Screening crystals of space group I-42m for a target volume per atom

Calculations with r2SCAN in VASP 6.6.1, one candidate at a time, look for a volume per atom of 18.9 Å³ within 0.7 Å³ among 14 crystals of space group I-42m.

The candidates with their known mean atomic mass:

<table>
<tr><th>candidate</th><th>mean atomic mass (u)</th></tr>
<tr><td>ScTi2CuO6</td><td>30</td></tr>
<tr><td>Cd2GeSnAs4</td><td>89</td></tr>
<tr><td>Au3AsSe4</td><td>123</td></tr>
<tr><td>BaCaZr2O6</td><td>46</td></tr>
<tr><td>Cu3BiS4</td><td>66</td></tr>
<tr><td>Be3CoO4</td><td>19</td></tr>
<tr><td>Cd4Te3Se</td><td>114</td></tr>
<tr><td>NiSi3P4</td><td>33</td></tr>
<tr><td>Al4AsP3</td><td>34</td></tr>
<tr><td>Ti2InAgO6</td><td>41</td></tr>
<tr><td>MgAg2SnS4</td><td>61</td></tr>
<tr><td>NbCu3S4</td><td>51</td></tr>
<tr><td>HfSn3Se8</td><td>97</td></tr>
<tr><td>Cu2GeO4</td><td>38</td></tr>
</table>

Earlier results for crystals of space group I-42m show that a higher mean atomic mass mostly goes with a larger volume per atom. This guides the choice of candidates. Be3CoO4 first. Its volume per atom comes out as 8.0 Å³. Since the target is undershot, the next candidate is MgAg2SnS4, whose mean atomic mass is higher at 61 u, and it returns 23.8 Å³. The last two results, joined linearly, point to a mean atomic mass of about 48 u. Of those left, BaCaZr2O6 is closest (46 u). Result 14.0 Å³. Linear estimate: mean atomic mass of about 54 u. Closest remaining candidate NbCu3S4 (51 u) gives 18.7 Å³. Close enough to 18.9 Å³, so this is the crystal sought.